### Finding the biaxial strain in the (001) plane at which ZrHfNb2O8 (Pmm2) reaches a chosen density

In this example we ask at which biaxial strain in the (001) plane the density of ZrHfNb2O8 (Pmm2) reaches 7.72 g/cm³, within 0.01 g/cm³. We answer the question with calculations using PBEsol in VASP. In the present case, a calculation can be run at -1, -0.5, 0, +0.5 and +1 % only.

The first run, at +1 %, gives 7.50 g/cm³. Our result is too low, and we use what is known to decide the next step. As stretching a crystal usually lowers its density, the appropriate setting is 0 %. With it we obtain 7.61 g/cm³. A straight line through the last two results reaches the target at about −1.00 %. The nearest available setting is −1 %, which gives 7.71 g/cm³. This lies within the tolerance, and we stop the search at this point.